**Finding the share of S replaced by Te that gives PbS (rock salt) its wanted bulk modulus**

The task: find the share of S replaced by Te that gives PbS (rock salt) a bulk modulus of 44.1 GPa, within 0.7 GPa. We use PBEsol in GPAW. The available runs use 0, 25, 50, 75 and 100 %, and nothing lies in between.

The first run, at 50 %, gives 50.5 GPa. We need a second point, because the value is too high and one run does not show the way. At 100 % we get 44.0 GPa. The search ends here, since the result matches 44.1 GPa within the tolerance. If we interpolate between the runs, we expect exactly 44.1 GPa at about 99.2 %.